Adjusting the volume per atom of Hf2WMo3N6 (P3m1) by varying the strain along [0001] under uniaxial stress

We look for the strain along [0001] under uniaxial stress that brings the volume per atom of Hf2WMo3N6 (P3m1) to 10.454 Å³ within 0.006 Å³, calculating with PET-OMAD-S in UPET 0.3.1. Within this protocol, a run can be made at each of -1.6, -0.8, 0, +0.8 and +1.6 %, and at no setting outside this list.

The first run, at +1.6 %, gives 10.483 Å³. Because stretching a crystal usually gives it more volume, a result that is too high tells us which side to search next. The protocol takes 0 % and obtains 10.419 Å³. A straight line through the last two runs reaches the target at about +0.88 %. The nearest available setting is +0.8 %, which gives 10.451 Å³. The result lies close enough to the target of 10.454 Å³, and the search stops after three runs.